With PET-OMAD-S in UPET 0.3.1, the maximum zone-centre phonon frequency without LO shift of 8 crystals of space group Cm is calculated in turn to find one within 10 cm⁻¹ of 298 cm⁻¹. Earlier calculations give the mean nearest-neighbour distance of each candidate:

\begin{tabular}{lr}
\hline
candidate & mean nearest-neighbour distance (Å) \\
\hline
ZrHf2TiN4 & 2.195 \\
Cu2HgSnSeS3 & 2.345 \\
Mg6Cd2SeS7 & 2.463 \\
HfSi2Ge3 & 2.435 \\
Al5As3P2 & 2.396 \\
TaNbN & 2.139 \\
AlIn4Sb5 & 2.758 \\
Al3In3As2P4 & 2.421 \\
\hline
\end{tabular}

The choice is guided by earlier results for crystals of space group Cm: where the mean nearest-neighbour distance is larger, values of maximum zone-centre phonon frequency without LO shift are mostly lower.

For HfSi2Ge3, the first candidate, the maximum zone-centre phonon frequency without LO shift is 423 cm⁻¹.

This is above the target. A candidate with a larger mean nearest-neighbour distance should help, and AlIn4Sb5 has one, at 2.758 Å. Its result is 295 cm⁻¹.

The search ends with AlIn4Sb5, at 295 cm⁻¹, after two runs.